For HfMoCN (P3m1), the aim is a density of states near the Fermi level of 0.419 states/eV per atom, within 0.009 states/eV per atom. The biaxial strain in the (0001) plane is varied, and each setting is calculated with WC in SIESTA 5.4.2. Calculations are available only at -1.5, 0, +1.5 and +3 %.

The search begins at 0 %, which yields 0.357 states/eV per atom.

The value so far falls short of the target. To find the direction, a second run is made at -1.5 %, which gives 0.323 states/eV per atom.

The last two runs define a straight line that meets the target at roughly +2.7 %. The setting +3 % lies closest to this. It gives 0.495 states/eV per atom.

Drawing a straight line through the two latest points places the target near +1.0 %. The run is made at +1.5 %, the nearest available setting, and gives 0.417 states/eV per atom.

This result is within the tolerance. No further run is needed.